### Finding a crystal with a set maximum zone-centre phonon frequency without LO shift among crystals that contain germanium

The task was to find, among 9 crystals that contain germanium, one whose maximum zone-centre phonon frequency without LO shift was 272.16 cm⁻¹ within 30.00 cm⁻¹. Candidates were calculated one at a time with PET-MAD-S 1.6+D3(BJ) in UPET. The table gives the mean atomic mass of each candidate, known in advance.

| candidate | mean atomic mass (u) |
|---|---|
| Ru4Ge3Sn (R3) | 92.6 |
| MoGeN2F4 (Amm2) | 34.1 |
| Ru2SiGe (P2_1) | 75.7 |
| MoGeP2F4 (Amm2) | 38.3 |
| ZnGeN2 (R-3m) | 41.5 |
| Si3Ge3N8 (R3) | 29.6 |
| GeSnSb4Te8 (Cm) | 121.4 |
| Ru4Si3Ge (R3) | 70.1 |
| GeSnS4 (P2/m) | 53.3 |

For crystals that contain germanium, a higher mean atomic mass had mostly come with a lower maximum zone-centre phonon frequency without LO shift in earlier results, so the search followed that trend.

The search began with GeSnSb4Te8, at 181.68 cm⁻¹.

Since the result was too low, we chose Ru4Ge3Sn, with a lower mean atomic mass of 92.6 u. It gave 285.96 cm⁻¹.

That matched the target of 272.16 cm⁻¹, so the search stopped after two runs.